We seek the pressure at which WS3 (P4/nmm) has a lattice parameter c of 5.17 Å, within 0.04 Å. The answer comes from PBE+D3(BJ) calculations in VASP 6.6.1. We can compute results at 0, 1.5, 3, 4.5 and 6 GPa, and at no other setting.

The search begins at 3 GPa, with a result of 5.28 Å. The value so far is too high. It is known that pressure usually shortens the lattice parameters. The next run therefore used 4.5 GPa and gave 5.10 Å. Between the neighbouring settings 3 GPa and 4.5 GPa, the result passes the target of 5.17 Å. Neither result is within the tolerance. The closest value is 5.10 Å, from 4.5 GPa. A straight line between the two points meets the target at about 3.9 GPa.